The task: find the share of O replaced by N at which Au2O3 (Fdd2) has a lattice parameter c of 4.098 Å, within 0.003 Å. We use MACE-MPA-0 in MACE for each run. Only a fixed set of settings can be run: 0, 5.56, 8.33 and 16.67 %.

Our first setting is 0 %. It gives 4.038 Å. The first run sat at one end of the settings, and the value was too low. There is nowhere to go but the other way. So the next run uses 8.33 %, which gives 4.079 Å. That step went the right way, but not far enough. The next run is at 16.67 %, further on. It gives 4.097 Å. That falls within the tolerance. We are done after three runs.